**Search over biaxial strain in the (001) plane for a target strain normal to the plane in K2Se (antifluorite)**

At which biaxial strain in the (001) plane does the strain normal to the plane of K2Se (antifluorite) come to 0.684 %, within 0.100 %? This is determined by calculations with r2SCAN+D4 in VASP. The available settings are limited to -1.6, -0.8, +0.8 and +1.6 %, and no runs are possible in between.

The initial calculation is made at +1.6 % and returns −1.182 %. Status: the value is too low. It is known that a crystal that is stretched in a plane usually gets thinner across it. Setting −0.8 % lies on the side this indicates, and its result is 0.617 %. This is within tolerance of the target, and the search ends.